Question: at which share of S replaced by Te does the Young's modulus of Zn4Be2Se3S3 (Cm) reach 81.85 GPa, within 0.90 GPa? The answer is obtained from PET-OMat-S calculations in UPET 0.3.1. Calculations are available only at 0, 33.3, 66.7 and 100 %.

Starting at 66.7 %, the value obtained is 73.29 GPa.

This is too low. The direction of the dependence is not yet known, so a second run is made at 33.3 %. It gives 81.95 GPa.

The deviation from the target 81.85 GPa is within the tolerance, so the search stops here.